### Thickness of a film with (001) faces as a control on the density of states near the Fermi level of TiNiSi (Pnma)

Using PBE in VASP, we searched for the thickness of a film with (001) faces giving a density of states near the Fermi level of 1.041 states/eV per atom for TiNiSi (Pnma), to within 0.020 states/eV per atom. Runs were possible only at 3.5, 7, 10.5 and 14.1 Å.

Starting at 14.1 Å, we obtained 0.702 states/eV per atom. With the first run at one end of the range and its value too low, the remaining settings all lay on one side. We ran 10.5 Å next and obtained 0.833 states/eV per atom. The change was in the right direction but too small, so we went on to 7 Å, which gave 1.032 states/eV per atom. It was within the tolerance, so the search stopped there.